# Searching crystals that contain hafnium for a target effective hole mass

Which of 13 crystals that contain hafnium has an effective hole mass of 1.452 mₑ, within 0.070 mₑ? The effective hole mass is calculated with PBEsol in VASP, one candidate at a time. The table lists the minimum direct gap of every candidate, as known from earlier calculations.

| candidate | minimum direct gap (eV) |
|---|---|
| HfSiN2O (Cm) | 3.104 |
| HfTi2Pb3O9 (P-3m1) | 2.180 |
| Hf2Pb3O7 (I4/mmm) | 2.026 |
| Ba3ZrHfO7 (I4mm) | 3.322 |
| KYHf2O6 (Amm2) | 4.409 |
| Y2HfTiO7 (Cm) | 4.327 |
| Zr2HfSnS8 (I-4) | 1.065 |
| HfTiO4 (Pmc2_1) | 3.069 |
| ZrHfSn2O6 (P4mm) | 2.010 |
| HfSi3PbO9 (P-6c2) | 3.869 |
| CaHfN2 (P4/nmm) | 1.673 |
| Zr2HfTiO8 (Cmm2) | 2.632 |
| ZrHfSn2S8 (C2/m) | 0.336 |

For crystals that contain hafnium, earlier results link a larger minimum direct gap mostly to a larger effective hole mass. The next candidate is picked accordingly.

Hf2Pb3O7 comes first and yields 0.520 mₑ. Below the target, so a larger minimum direct gap is needed: Ba3ZrHfO7, at 3.322 eV, gives 1.341 mₑ. A linear estimate places the target near a minimum direct gap of 3.497 eV. Of the remaining candidates, HfSi3PbO9 (3.869 eV) is closest and yields 1.111 mₑ. The rule of thumb fails for HfSi3PbO9: its result is further from the target. Minimum direct gap does not settle it, so the search continues. To raise the value, Y2HfTiO7 was calculated next, its minimum direct gap being 4.327 eV and thus larger. The result was 1.504 mₑ. This matches 1.452 mₑ within the tolerance, so this crystal is the one looked for.